The pressure is sought at which the volume per atom of CoNi2Cu2 (R3m) reaches 11.0 Å³, within 0.1 Å³. This is answered by calculations with EAM in LAMMPS. Runs are possible only at 0, 5, 10 and 15 GPa.

At 0 GPa, a first value of 11.3 Å³ is obtained.
10 GPa is chosen next. The reason is that the current value is too high and pressure lowers the volume per atom. The run at 10 GPa gives 10.7 Å³.
The target is placed at about 5.0 GPa by a straight line through the last two runs. The run at 5 GPa, the nearest setting, gives 11.0 Å³.
The tolerance is met, so no further runs are needed.